## Finding the biaxial strain in the (001) plane at which Ni4B3 (Pnma) reaches a target volume per atom

We want the biaxial strain in the (001) plane at which Ni4B3 (Pnma) has a volume per atom of 7.999 Å³, give or take 0.010 Å³. To find it we run PBEsol calculations with VASP. Keep in mind, though, that runs are possible at -3, -2, -1 and 0 % and nowhere in between.

Our opening run at 0 % yields 8.159 Å³.

The value so far is too high, and since stretching a crystal usually gives it more volume, the next setting to try is -1 %, which gives 8.075 Å³.

Following a straight line through the last two results lands us near -1.9 %. Running at the closest setting, -2 %, we get 7.996 Å³.

That is close enough, and with three runs made the search is finished.